Search for a target formation energy among crystals that contain strontium

For 11 crystals that contain strontium, the question is which one reaches a formation energy of −2.5770 eV/atom within 0.1000 eV/atom. One candidate after another is calculated with PBEsol, using GPAW 26.7.0.

The following table lists the mean nearest-neighbour distance of each candidate, known from earlier calculations.

```
candidate   structure  mean nearest-neighbour distance (Å)
Sr2MgWO6         I4/m                                 2.07
Ba2SrTi3O9         Pm                                 2.07
SrSbBr           Fdd2                                 3.03
SrAg4BiP          R3m                                 2.77
SrAs            P-62m                                 2.85
BaSrHf2O6       Fm-3m                                 2.24
SrSnO3         I4/mcm                                 2.16
SrBiNO2        I4/mcm                                 2.23
Ba3SrBiSb        Imm2                                 3.52
Sr2ZnWO6        Fm-3m                                 2.10
BaSrZr2O6         R3m                                 2.21
```

Among crystals that contain strontium, a larger mean nearest-neighbour distance has mostly gone with a higher formation energy in earlier results. The choice of candidate follows this.

Calculation begins with SrAg4BiP, which gives −0.2299 eV/atom. This is too high, so a crystal with a smaller mean nearest-neighbour distance comes next: Sr2MgWO6, whose mean nearest-neighbour distance is 2.07 Å. It gives −2.8322 eV/atom. A straight line through the last two results places the target at a mean nearest-neighbour distance of about 2.14 Å. Of the remaining candidates, SrSnO3 comes closest (2.16 Å), and it gives −2.3238 eV/atom. The last two results, on a straight line, point to a mean nearest-neighbour distance near 2.12 Å. Among the candidates not yet calculated, Sr2ZnWO6 (2.10 Å) lies nearest and gives −2.5132 eV/atom. With this value inside the tolerance, the search is complete after four runs.